Which of 13 crystals that contain bismuth had a band gap of 1.334 eV, within 0.090 eV? The band gap was calculated for one candidate at a time with PBE in GPAW. Before these calculations, the crystal structures had been relaxed with PBEsol.

The table gives the mean atomic mass of each candidate, known in advance.

```
candidate,mean atomic mass (u)
LiPb2BiO6 (R3),72.6
In2BiSb (R3m),140.1
Bi2Sb2Te3S3 (Cm),114.0
AlBiS3 (R3c),66.4
Bi2Se2S (Pnma),121.6
BiVO4 (P4/nbm),54.0
Cd3Bi2 (Pn-3m),151.0
Sr2TaBiO6 (Amm2),66.1
K2CuBiI6 (Fm-3m),111.2
KHf2BiO6 (P4/mmm),70.1
GaIn3BiP3 (Pmm2),89.5
LaAl2BiO6 (I-42m),49.8
AlFe2BiO6 (R3),44.4
```

For crystals that contain bismuth, earlier results suggested that a higher mean atomic mass usually meant a smaller band gap, so the search followed that lead.

1. LiPb2BiO6 was calculated first. Its band gap came to 0.844 eV.
2. The result fell short, so a crystal with a lower mean atomic mass came next. LaAl2BiO6, at 49.8 u, gave 2.584 eV.
3. A linear estimate from the last two results pointed to a mean atomic mass of roughly 66.2 u. The closest candidate left was Sr2TaBiO6 (66.1 u), which gave 1.163 eV.
4. With the result too low, the next pick was BiVO4, whose mean atomic mass was lower at 54.0 u. It gave 1.288 eV.

This was the crystal in question, since its value lay within the tolerance of the target.